# Looking through crystals of space group P4mm for a set elastic constant C33

Among 9 crystals of space group P4mm, we look for an elastic constant C33 of 244.87 GPa, within 2.00 GPa. Calculations with MEAM in LAMMPS handle one candidate at a time. Each candidate's mean nearest-neighbour distance is already known from past calculations. The table gathers them in one place.

```
candidate	mean nearest-neighbour distance (Å)
Ti5Co11	2.51
MnFe2Co	2.45
Fe3Co3Ni4	2.48
CrFeNi2	2.50
FeCoNi2	2.47
Fe4CoNi3	2.49
MnFeCo3Ni3	2.49
MnFeNi2	2.50
Mn3Co3Ni4	2.51
```

The choice of candidates draws on a trend seen in crystals of space group P4mm. There, a larger mean nearest-neighbour distance mostly goes with a lower elastic constant C33.

Starting with FeCoNi2, we get 274.81 GPa. The result is too high. The next pick is Fe4CoNi3, with a larger mean nearest-neighbour distance of 2.49 Å. It returns 244.15 GPa. That result is close enough to the target of 244.87 GPa. The search ends with this crystal.